From a set of 12 crystals that contain germanium, a crystal with a shortest interatomic distance of 2.390 Å, within 0.040 Å, is to be found. For this, PBE calculations in the unnamed code are carried out on one candidate after another. The mean atomic mass is already known for each candidate and is listed in the following table.

```
candidate                   mean atomic mass (u)
BaAg2GeS4 (I-42m)                           69.2
PtGe (Pnma)                                133.9
Mn3GeN (Pm-3m)                              50.3
RbGeF3 (cubic perovskite)                   43.0
Ni3Ge (Cu3Au type)                          62.2
PdGe (rock salt)                            89.5
CsGeBr3 (cubic perovskite)                  89.1
GeF4 (I-43m)                                29.7
Rh2Ge (Pnma)                                92.8
ZnCu2GeS4 (I-4)                             49.2
Ge2Sb2Te5 (P-3m1)                          114.1
FeGe (P2_13)                                64.2
```

Earlier results show a trend for crystals that contain germanium: those with a higher mean atomic mass mostly have a larger shortest interatomic distance. Candidates are chosen with this in mind.

For PdGe, the first candidate, the result is 2.607 Å.

As the value is too high, a candidate with a lower mean atomic mass is selected, namely FeGe, with 64.2 u. Its result is 2.367 Å.

This lies within the tolerance, and the crystal is accordingly the one being looked for.